The question here: at what pressure does the density of Si3GeO8 (P-4m2) reach 2.218 g/cm³, within 0.007 g/cm³? We answer it with SevenNet-0 calculations in SevenNet. Keep in mind that the runs are limited to 0, 3, 6 and 9 GPa.

Starting at 0 GPa, we obtain 2.168 g/cm³.
So far the result is too low. We know that pressure raises the density. That points us to 6 GPa, and this run gives 2.258 g/cm³.
From a linear estimate, the target should lie near 3.3 GPa. The closest setting available is 3 GPa, giving 2.215 g/cm³.
That meets the target, so we stop after three runs.

For reference, every run from this section is collected in the following table, from first to last.

\begin{tabular}{lr}
\hline
pressure (GPa) & density (g/cm³) \\
\hline
0 & 2.168 \\
6 & 2.258 \\
3 & 2.215 \\
\hline
\end{tabular}